At which pressure does the minimum direct gap of SiGe (Pmma) come to 0.459 eV, within 0.005 eV? This is answered with PBEsol in GPAW. The calculations cover only the settings 0, 1.5, 3 and 6 GPa.

A first run is made at 0 GPa. The result is 0.495 eV.

Too high a result at the end of the range leaves only one direction open. The first run gave such a result. The next run therefore uses 1.5 GPa. It yields 0.469 eV.

The target is not yet reached, though the step went the right way. The next run at 6 GPa gives 0.391 eV.

Since the target lies between the values at 1.5 GPa and 6 GPa, the next run is at 3 GPa. This gives 0.443 eV.

The best available setting is 1.5 GPa, with 0.469 eV. It is not within the tolerance of the target, 0.459 eV. The target falls between the results of the neighbouring settings 1.5 GPa and 3 GPa. Interpolating linearly between them gives about 2.1 GPa.